Out of 13 calcium vacancies, we want one whose defect formation energy comes to 2.963 eV, with a tolerance of 0.200 eV. The defect formation energy is computed with PBE in VASP 6.6.1, one candidate after another. The table below lists the maximum shift of a host atom of each candidate, taken from earlier calculations.

```
candidate	crystal structure	defect	max. shift of a host atom (Å)
CaH2O2	–	Ca vacancy, sheet, cell of 34 atoms	1.11
CaBe2Ge2	P4/nmm	Ca vacancy, cell of 29 atoms	0.07
CaMgH4	P2_1/m	Ca vacancy, cell of 23 atoms	1.95
CaS	I4/mmm	Ca vacancy, −1.5% biaxial strain in the (001) plane, cell of 31 atoms	0.10
CaLaAlO4	I4mm	Ca vacancy, cell of 34 atoms	0.22
CaCu2O3	Pmmn	Ca vacancy, cell of 23 atoms	0.33
Ca3BN3	P4/mmm	Ca vacancy (6-fold site), cell of 27 atoms	0.18
CaN2	I4/mmm	Ca vacancy, cell of 23 atoms	0.06
CaGa2P2	P6_3/mmc	Ca vacancy, cell of 29 atoms	0.06
CaH2CClO3	C2/m	Ca vacancy, cell of 31 atoms	0.91
Sr2CaO3	P-3m1	Ca vacancy, −2.4% biaxial strain in the (0001) plane, cell of 23 atoms	0.19
CaAgAs	P-62m	Ca vacancy, cell of 26 atoms	0.11
Ca3LaSi8	P-4m2	Ca vacancy (site 2 of 2), cell of 23 atoms	0.16
```

We can use a trend from earlier results here. For calcium vacancies, those with a larger maximum shift of a host atom mostly also have a higher defect formation energy.

1. For the Ca vacancy in Sr2CaO3, the first crystal we try, the result is 8.116 eV.
2. Too high. We pick the Ca vacancy in CaN2, whose maximum shift of a host atom is smaller at 0.06 Å, and obtain 0.846 eV.
3. From a straight line through the last two results, the target should sit at a maximum shift of a host atom of about 0.10 Å. The Ca vacancy in CaS, with 0.10 Å, is the nearest remaining candidate and gives 7.222 eV.
4. To bring the result down, we choose the Ca vacancy in CaBe2Ge2, whose maximum shift of a host atom of 0.07 Å is smaller. Its result is 2.826 eV.

Its value is close enough to 2.963 eV, which makes it the crystal we wanted. The search took four runs.